We have 14 crystals of space group C222 and want the one whose volume per atom is 25.01 Å³, within 0.60 Å³. Each candidate gets its own PBEsol calculation in the unnamed plane-wave code, one after another. Each candidate's mean atomic mass is already available, as listed here:

| candidate | mean atomic mass (u) |
|---|---|
| GaInSb2 | 107.0 |
| WMo2Si6 | 60.5 |
| InSn | 116.8 |
| Ge3Sn9O16 | 55.1 |
| AlGa5P6 | 46.8 |
| Mg4Cd5HgTe10 | 106.8 |
| Hf2TiRuO8 | 52.8 |
| Si2GeO6 | 25.0 |
| ZrSi2O6 | 27.0 |
| Hf2SnO6 | 63.5 |
| HfTiV2O8 | 38.0 |
| Al6BiSbAs4 | 66.0 |
| CuAgSn8 | 112.1 |
| ZrTi2VSi6Ge2 | 46.0 |

We lean on earlier results for crystals of space group C222 here, which show that those with a higher mean atomic mass mostly also have a larger volume per atom.

The first calculation is for ZrSi2O6, and the result is 17.13 Å³.

The value is too low. The next choice is therefore Al6BiSbAs4, which has a higher mean atomic mass of 66.0 u, and its result is 25.20 Å³.

Al6BiSbAs4 comes out at 25.20 Å³, which meets the target, and the search ends after two runs.